Calculations with HSE06@PBE in GPAW were used to determine the share of As replaced by Sb at which Al2Ga4As3P3 (Cm) attains a band gap of 1.24 eV, within 0.05 eV. Each structure had been relaxed with PBE before the present calculations. Only the settings 0, 33.3, 66.7 and 100 % are accessible in the present set of runs.

A first calculation at 0 % results in 1.71 eV.

33.3 % was tried next, because the first run, made at the end of the range of settings, gave a value that was too high and left candidates on one side only. It gave 1.26 eV.

Since this result is within the tolerance, no further runs were needed. In total, the search took two runs.